## Locating the biaxial strain in the (0001) plane at which Ga3InSe4 (P3m1) reaches a set density

At which biaxial strain in the (0001) plane does the density of Ga3InSe4 (P3m1) reach 5.27 g/cm³, within 0.01 g/cm³? We answer this with PBE+D3(BJ) calculations in the unnamed plane-wave code. Only the settings -2, -1, 0, +1 and +2 % can be computed, and the search is restricted to them.

We start at +1 % and obtain 5.13 g/cm³. Setting 0 % is tried next and gives 5.20 g/cm³. The choice follows from the last result being too low, since stretching a crystal usually lowers its density. The straight line through the last two results meets the target at roughly -1.0 %. Running at the nearest setting, -1 %, gives 5.27 g/cm³. With this, the target is met and the search is complete.